For LaBr3 (P6_3/m), we vary the share of Br replaced by Cl and calculate the band gap with PBE in PySCF 2.15.1 until it meets 4.5 eV, within 0.1 eV. All calculations use structures relaxed beforehand with PBEsol. Our setup supports runs at 0, 16.7, 66.7, 83.3 and 100 % only.

The search begins at 16.7 %, with a result of 3.7 eV. This is too low, and one run does not show which way to move, so the second run goes to 66.7 %. It gives 4.1 eV. Since the last step did not go far enough, the next run lies beyond it, at 100 %, and gives 4.5 eV. The result matches the target of 4.5 eV within the tolerance, and the search stops after three runs.